Among 12 crystals of space group P4/mmm that contain ruthenium, one with a volume per atom of 14.03 Å³ is wanted, to within 0.09 Å³. The volume per atom is obtained for each candidate in turn with MACE-MPA-0, using MACE 0.3.16.

For every candidate, the mean atomic mass is known in advance:

```
candidate	mean atomic mass (u)
CoNiIr2Ru4	113
RbLaRu2O6	52
KLaRu2O6	48
Sr2TaRuO6	55
TaNbRu2	119
Co2NiRu	69
BaSr2Ru3O9	51
NbCoRu2	88
Ba2TaRuO6	65
Ru2SnPbO6	62
Ce2AlRuO6	50
Ca2TaRuO6	46
```

In earlier results for crystals of space group P4/mmm that contain ruthenium, a larger volume per atom was mostly found where the mean atomic mass was higher. This relation, limited to crystals of space group P4/mmm that contain ruthenium, is used to select candidates.

1. Beginning with BaSr2Ru3O9, the result is 12.88 Å³.
2. Since the result falls short of the target, Co2NiRu is chosen next for its higher mean atomic mass of 69 u. Its value is 11.77 Å³.
3. With Co2NiRu the result moves the wrong way, so the mean atomic mass is only a rough guide. The search continues from here. Since the result falls short of the target, TaNbRu2 is chosen next for its higher mean atomic mass of 119 u. Its value is 16.23 Å³.
4. The last two results, taken on a straight line, point to a mean atomic mass of about 94 u. Of those still untried, NbCoRu2 (88 u) lies closest, and it gives 14.00 Å³.

This crystal matches the target within the tolerance and is the one sought.